Among 11 films with (001) faces, which has an electron affinity of 5.35 eV, within 0.10 eV? To find out, we calculated the electron affinity of one candidate at a time with r2SCAN in GPAW 26.7.0. Below, the candidates are listed together with their band gap from earlier calculations.

```
candidate	crystal structure	film	band gap (eV)
TaVO5(001)	P2_1/m	12.4 Å	0.77
Pb3Se2S(001)	Immm	19.2 Å	0.48
SiO2(001)	P4_12_12	7.1 Å	4.33
ZrTiO4(001)	C2/m	7.2 Å	3.32
In2O3(001)	C2/m	19.8 Å	1.36
CsI3(001)	Pnma	10.5 Å	2.16
BaGeO3(001)	P2_12_12_1	6.4 Å	4.24
HfSnO4(001)	P2_1/m	13.6 Å	2.79
BaWO4(001)	I4_1/a	12.5 Å	5.00
SrTe(001)	–	13 Å, Sr at the surface	2.31
GeO2(001)	rutile	7.2 Å	1.14
```

Among films with (001) faces, a larger band gap mostly goes with a smaller electron affinity, according to earlier results. This guides which candidate to try next.

We started with GeO2(001), which gives 6.16 eV.

The value lies above the target. A crystal with a larger band gap is therefore next: CsI3(001), whose band gap is 2.16 eV. It gives 4.02 eV.

A linear estimate from the last two results places the target near a band gap of 1.53 eV. The closest remaining candidate is In2O3(001), at 1.36 eV, which gives 5.36 eV.

With this result, the crystal is identified after three runs.